Among 16 crystals that contain gallium, one with a mean nearest-neighbour distance of 2.6225 Å is sought, within 0.0300 Å. The mean nearest-neighbour distance comes from PBE+D3(BJ) runs in CP2K 2026.2, one candidate after the other.

The mean atomic mass of each candidate is already known:

| candidate | structure | mean atomic mass (u) |
|---|---|---|
| CaGa | Cmcm | 54.90 |
| GaTeCl | Pnnm | 77.59 |
| Ga4As3P | Cm | 66.83 |
| GaInCu2O4 | P-3m1 | 46.95 |
| AlGa3B4As4N4 | P-6m2 | 39.69 |
| AlGa3P2N2 | P3m1 | 40.76 |
| Al2GaAsN2 | P3m1 | 37.77 |
| GaTe | P-6m2 | 98.66 |
| GaN | zinc blende | 41.87 |
| Al2GaInN4 | I-42m | 36.82 |
| GaIn2N3 | I-4m2 | 56.90 |
| GaAlN2 | R-3m | 31.18 |
| GaInTeSe | P-6m2 | 97.78 |
| GaN | NiAs type | 41.87 |
| Ga2In4Sb3As3 | Cm | 99.06 |
| Al2GaInO6 | R3 | 33.45 |

For crystals that contain gallium, earlier results link a higher mean atomic mass to a larger mean nearest-neighbour distance in most cases, which helps pick the next candidate.

1. The search starts with GaN (NiAs type), which gives 2.1457 Å.
2. The result falls short of the target, so a crystal with a higher mean atomic mass follows. GaTeCl, with 77.59 u, gives 2.3607 Å.
3. Since the value is too low, GaTe is tried next for its higher mean atomic mass of 98.66 u. It gives 2.5640 Å.
4. Below the target. Ga2In4Sb3As3 has a higher mean atomic mass, 99.06 u, and gives 2.6326 Å.

This is the crystal that was looked for, so the search ends.